We calculate the maximum zone-centre phonon frequency without LO shift of 15 crystals of two elements one after the other with PBEsol in the unnamed code, until a value lies within 20.00 cm⁻¹ of 573.44 cm⁻¹.

For each candidate, the mean nearest-neighbour distance is known from earlier calculations:

```json
[
  {"candidate": "ZrO2", "structure": "fluorite", "mean nearest-neighbour distance (Å)": 2.19},
  {"candidate": "Mg3S2", "structure": "R32", "mean nearest-neighbour distance (Å)": 2.55},
  {"candidate": "TaW3", "structure": "P4_2/mmc", "mean nearest-neighbour distance (Å)": 2.61},
  {"candidate": "Ti3N2", "structure": "R-3m", "mean nearest-neighbour distance (Å)": 2.07},
  {"candidate": "Sc2Se3", "structure": "P-3m1", "mean nearest-neighbour distance (Å)": 2.63},
  {"candidate": "Ni2Ir7", "structure": "P-31m", "mean nearest-neighbour distance (Å)": 2.63},
  {"candidate": "ScCr2", "structure": "P6_3/mmc", "mean nearest-neighbour distance (Å)": 2.59},
  {"candidate": "OsO2", "structure": "rutile", "mean nearest-neighbour distance (Å)": 1.94},
  {"candidate": "Cu3Sn", "structure": "Pmmn", "mean nearest-neighbour distance (Å)": 2.60},
  {"candidate": "Al5Co", "structure": "I4/mcm", "mean nearest-neighbour distance (Å)": 2.49},
  {"candidate": "LuH2", "structure": "fluorite", "mean nearest-neighbour distance (Å)": 2.15},
  {"candidate": "ZrSe", "structure": "NiAs type", "mean nearest-neighbour distance (Å)": 2.72},
  {"candidate": "OsAs2", "structure": "Pnnm", "mean nearest-neighbour distance (Å)": 2.44},
  {"candidate": "Si3Ge", "structure": "P2_1/m", "mean nearest-neighbour distance (Å)": 2.36},
  {"candidate": "TaMo2", "structure": "I4/mmm", "mean nearest-neighbour distance (Å)": 2.73}
]
```

Within crystals of two elements, earlier results link a larger mean nearest-neighbour distance to a lower maximum zone-centre phonon frequency without LO shift in most cases. Candidates are chosen with this in mind.

The search begins with Cu3Sn, which gives 224.23 cm⁻¹. Too low. Next is ZrO2, whose mean nearest-neighbour distance is smaller at 2.19 Å. Result: 565.77 cm⁻¹. The search therefore ends: this is the crystal sought.